Screening crystals of three elements by basal-plane thermal expansion coefficient at 300 K

Among 8 crystals of three elements, one with a basal-plane thermal expansion coefficient at 300 K of 10.84 ×10⁻⁶/K is sought. The tolerance is 0.40 ×10⁻⁶/K. Candidates are calculated one after the other with PBEsol in VASP 6.6.1.

The Debye temperature of every candidate is known from earlier calculations. It is listed below.

```
candidate  structure  elastic Debye temperature (K)
GaAlN2          P3m1                            728
BaPdAs         P-6m2                            221
Bi2SeO2       I4/mmm                            241
AlBSb2           R3m                            323
HfTaC2         P-3m1                            519
AlIn2N3         P3m1                            454
AlBAs2         P-4m2                            475
CuPtSb2        P-3m1                            222
```

Among crystals of three elements, a higher Debye temperature mostly goes with a smaller basal-plane thermal expansion coefficient at 300 K. Earlier results show this. The choice of candidate follows from it.

1. First candidate: Bi2SeO2. The calculation gives 14.84 ×10⁻⁶/K.
2. The result is too high. Next comes AlIn2N3, with a higher Debye temperature of 454 K. Its value is 4.23 ×10⁻⁶/K.
3. Linear estimate: the target lies at a Debye temperature of about 321 K. Among those left, AlBSb2 is closest, with 323 K. It gives 4.35 ×10⁻⁶/K.

No crystal was found. By the guiding rule, the Debye temperature should lie between 241 K and 323 K. None of the remaining candidates has a Debye temperature in that window. The nearest value was 14.84 ×10⁻⁶/K, for Bi2SeO2. The target was 10.84 ×10⁻⁶/K.